For MgZn2Ag (Heusler), we vary the pressure until the mean nearest-neighbour distance matches 2.66 Å within 0.01 Å. All runs use PBEsol in VASP. The available settings are limited to 0, 4, 8 and 12 GPa.

At 0 GPa, the first calculation yields 2.74 Å. So far the result is too high. From physics, pressure usually brings the atoms closer together. This points to 4 GPa, and the run gives 2.70 Å. A straight line through the last two runs reaches the target at about 8.0 GPa. The nearest available setting is 8 GPa, which gives 2.66 Å. This value is within the tolerance, which ends the search.